### Minimum direct gap among crystals that contain indium

Which of these 9 crystals that contain indium reaches a minimum direct gap of 0.5 eV? A miss of up to 0.1 eV is allowed. We compute the minimum direct gap of one candidate after another, using vdW-DF-cx in SIESTA. Structural relaxation was done first, with PBEsol, not with the method used for the values here.

The mean atomic mass of each candidate is known in advance. Here it is.

| candidate | structure | mean atomic mass (u) |
|---|---|---|
| Al4GaInN6 | Cm | 31 |
| ScInO3 | R32 | 42 |
| InAsO4 | P3_121 | 42 |
| ScInN2 | C2/m | 47 |
| AlIn4As3P2 | I-4m2 | 77 |
| Sc4AlInN6 | Cm | 34 |
| Al2GaInSe6 | Cm | 71 |
| InPO4 | P3_121 | 35 |
| Al4GaIn7N12 | P3m1 | 48 |

Earlier results for crystals that contain indium show a pattern. Those with a higher mean atomic mass mostly have a smaller minimum direct gap. This guides our choice.

The first candidate is Al2GaInSe6. Its minimum direct gap comes out at 0.7 eV. That is too high. So we pick a crystal with a higher mean atomic mass: AlIn4As3P2, whose mean atomic mass is 77 u. It gives 0.5 eV. So this crystal is the one sought. We stop here.